Using PBEsol in SIESTA, we searched for the strain along [001] under uniaxial stress at which the volume per atom of CdCuAg (Imma) equalled 16.498 Å³ within 0.004 Å³. Only -1.5, -0.75, 0, +0.75 and +1.5 % were open to calculation, so the answer had to be chosen from among these values.

Starting at 0 %, we found 16.457 Å³. At this stage the value was too low. It is known that stretching a crystal usually gives it more volume. The search therefore continued with +0.75 %, and the result was 16.480 Å³. Treating the last two results as lying on a straight line gave an estimate of about +1.34 %, so the next run was made at +1.5 %, yielding 16.500 Å³. This fell within the tolerance, so the search was complete after three runs.